### Finding a target Young's modulus among crystals with the fluorite structure

Among 12 crystals with the fluorite structure, the task is to find one with a Young's modulus of 200 GPa, within 10 GPa. Candidates were run with PET-MAD-S 1.6 in UPET 0.3.1, one by one. Earlier calculations give the following values of mean nearest-neighbour distance for the candidates.

| candidate | mean nearest-neighbour distance (Å) |
|---|---|
| PtSn2 | 2.81 |
| MoH2 | 1.90 |
| LaH2 | 2.46 |
| SnH2 | 2.31 |
| CaF2 | 2.36 |
| HfO2 | 2.19 |
| SnF2 | 2.52 |
| BaBr2 | 3.34 |
| LuH2 | 2.16 |
| ZrO2 | 2.20 |
| CaH2 | 2.33 |
| TiO2 | 2.08 |

For crystals with the fluorite structure, previous calculations suggest a simple rule: where the mean nearest-neighbour distance is larger, the Young's modulus is mostly lower. The next candidate is picked accordingly.

The first candidate is BaBr2, whose Young's modulus comes out at 27 GPa.

The result lies below the target. We therefore moved to a smaller mean nearest-neighbour distance and tried PtSn2 (2.81 Å), which gives 62 GPa.

Since the value is too low, the next candidate should have a smaller mean nearest-neighbour distance. That is CaF2, at 2.36 Å, and it yields 88 GPa.

Below the target, so the search turns to a smaller mean nearest-neighbour distance. For TiO2, with a mean nearest-neighbour distance of 2.08 Å, the result is 248 GPa.

Drawing a straight line through the two most recent results gives a mean nearest-neighbour distance of roughly 2.16 Å. Among those left, LuH2 (2.16 Å) is nearest, and its result is 201 GPa.

The search is finished: this is the crystal that was sought, found after five runs.